LDA calculations in GPAW are run one candidate at a time to find which of 8 crystals of space group Fm-3m has a net spin moment per atom of 0.28 μB, within 0.01 μB.

From earlier calculations, the mean nearest-neighbour distance is known for every candidate:

```
candidate	mean nearest-neighbour distance (Å)
Sr2TiMnO6	2.03
Cs2TlFeF6	2.24
Cd6Mo	2.91
Mn6GaInC2	2.04
Sr2TiMnS6	2.46
Sr2FeCoO6	2.02
CoW3	2.64
Sr2TiMnSe6	2.60
```

Among crystals of space group Fm-3m, a larger mean nearest-neighbour distance has mostly gone with a smaller net spin moment per atom in earlier results. The search uses this as a guide.

Starting with Sr2FeCoO6, the net spin moment per atom comes out as 0.53 μB.

Too high. Next comes Cs2TlFeF6, whose mean nearest-neighbour distance is larger at 2.24 Å, and it gives 0.50 μB.

Sr2TiMnSe6 follows, as its mean nearest-neighbour distance of 2.60 Å is larger and the last result was too high. The result is 0.31 μB.

Drawing a straight line through the last two results points to a mean nearest-neighbour distance of about 2.66 Å. CoW3, with 2.64 Å, is nearest among those left and gives 0.29 μB.

This matches the target of 0.28 μB within the tolerance, and after four runs the crystal sought has been found.